Which of 14 crystals of space group Cmmm has a maximum zone-centre phonon frequency without LO shift of 746.11 cm⁻¹ within 20.00 cm⁻¹? To answer this, the maximum zone-centre phonon frequency without LO shift was calculated candidate by candidate using PET-OMat-S in UPET.

For all candidates, the mean atomic mass is already known and is given in the following table.

| candidate | mean atomic mass (u) |
|---|---|
| HfSiO4 | 45.1 |
| HfW2N | 140.0 |
| CrNi5 | 57.6 |
| CrSnO4 | 39.1 |
| MnGeO4 | 31.9 |
| YFe2ReSi2 | 73.8 |
| TaW | 182.4 |
| TiNbAl6 | 37.8 |
| Cs3RbCl4 | 78.2 |
| CoNiPd2 | 82.6 |
| ZrNi7Si8 | 45.4 |
| TiNi2PtSi8 | 48.8 |
| TiMo | 71.9 |
| GdGa2Ni | 88.8 |

Among crystals of space group Cmmm, a higher mean atomic mass has mostly gone with a lower maximum zone-centre phonon frequency without LO shift in earlier results, and the selection was made accordingly.

The first candidate is TaW, with a maximum zone-centre phonon frequency without LO shift of 185.51 cm⁻¹. To raise the result, a candidate with a lower mean atomic mass was selected: YFe2ReSi2, with 73.8 u. It gives 448.47 cm⁻¹. The value lies below the target. MnGeO4, whose mean atomic mass is lower at 31.9 u, was calculated next and gives 757.48 cm⁻¹. This crystal is the one sought, and the search ends after three runs.